Among 8 crystals of space group R3m that contain iodine, we look for one whose formation energy is -1.278 eV/atom, allowing 0.010 eV/atom. Each candidate's formation energy is calculated in turn using r2SCAN in GPAW 26.7.0. Each candidate has already had its volume per atom calculated, and these earlier results are summarised below.

```
candidate  volume per atom (Å³)
CaZrPI                   25.695
NaGeI3                   45.463
CsGeI3                   44.146
CsKGe2I6                 44.372
RbGeI3                   43.446
KGeI3                    43.928
BaZrPI                   29.654
SrZrPI                   27.651
```

Within crystals of space group R3m that contain iodine, those with a larger volume per atom have in earlier results mostly shown a higher formation energy, so the volume per atom serves as a guide when choosing among the candidates.

CsKGe2I6 is calculated first, and its formation energy is -1.035 eV/atom. The value is too high. A smaller volume per atom should help, so we take BaZrPI, whose volume per atom is 29.654 Å³, and obtain -1.278 eV/atom. This is the crystal we were looking for, so the search ends here after two runs.